Here the volume per atom of VAu4 (I4/m) should come out at 16.96 Å³, within 0.03 Å³. The unknown is the biaxial strain in the (110) plane. We search for it with PBE runs in VASP. The available settings are -2.4, -1.2, 0, +1.2 and +2.4 %. No others can be run.

The first run is at 0 %. It gives 17.17 Å³. So far the value is too high. Since stretching a crystal usually gives it more volume, the search moves to −1.2 %. The result is 17.03 Å³. The change was in the right direction but too small. At −2.4 %, further along, we get 16.95 Å³. The target is met, so the search finishes.